### The density of B2PN (P-4m2) as we varied the biaxial strain in the (001) plane

We used Quantum ESPRESSO with PBEsol to work out which biaxial strain in the (001) plane gave B2PN (P-4m2) a density of 3.251 g/cm³, allowing 0.006 g/cm³ either way. Only the settings -2.4, -1.6, -0.8 and 0 % are admissible for the calculations.

At 0 %, the starting point, the calculation gave 3.212 g/cm³.
Since stretching a crystal usually lowers its density, and our value was too low, we went to −0.8 % next. It came out at 3.252 g/cm³.
This was close enough to 3.251 g/cm³, so no further runs were needed.